The goal was to find, among 10 crystals of space group R3m that contain arsenic, a crystal with an effective electron mass of 0.13 mₑ, give or take 0.01 mₑ. Candidates were calculated one by one with SCAN in VASP. The structures used here had first been relaxed with r2SCAN. Earlier calculations had already given the band gap of each candidate, as listed below.

```
candidate   band gap (eV)
GaBAsP               0.95
K4CdAsP              1.03
Al4CdAs4S            1.91
Al5B2As7             0.68
GaIn4AsP4            0.37
Al4CdAs4Te           1.00
K4BeAsP              1.37
Al4Sb3As             0.73
Al4CdAs4Se           1.88
K4MgAsP              0.78
```

This rule held for crystals of space group R3m that contain arsenic in earlier results: those with a larger band gap mostly had a larger effective electron mass. It shaped the order of the search. The first candidate was GaBAsP, with an effective electron mass of 0.31 mₑ. With the result too high, the next pick was Al5B2As7, whose band gap was smaller at 0.68 eV. It gave 0.12 mₑ. The match was close enough to 0.13 mₑ, and the search among the crystals ended with this one.